# A wanted shear modulus within a set of crystals that contain indium

Here we search 12 crystals that contain indium for a shear modulus of 135 GPa within 5 GPa. We run PBEsol calculations in the unnamed plane-wave code, one candidate after the other.

From earlier calculations we already know the formation energy of every candidate. These values are collected in the following table.

| candidate | formation energy (eV/atom) |
|---|---|
| GaIn2As2P (I-4m2) | -0.22 |
| Sc4InN5 (I4/m) | -1.59 |
| AlGa2In2P5 (I-4m2) | -0.34 |
| In4SeS3 (Pm-3m) | -0.44 |
| AlIn3BiAs3 (Amm2) | -0.11 |
| YSc4InN6 (Pm) | -1.61 |
| In4AsP3 (P3m1) | -0.19 |
| AlGaIn4As6 (Cm) | -0.25 |
| GaIn2As3 (P3m1) | -0.21 |
| In2Au (antifluorite) | -0.25 |
| MgIn2SnN4 (Pm) | -0.18 |
| YInCO (P6_3mc) | -1.17 |

Among crystals that contain indium, a higher formation energy has mostly gone with a lower shear modulus in earlier results. This tells us where to look first.

The first candidate is GaIn2As3, and its shear modulus comes out as 30 GPa. Since we are below the target, we move to a lower formation energy. The candidate is YSc4InN6 (-1.61 eV/atom), and it gives 135 GPa. So this crystal fits the target within the tolerance, and we stop here.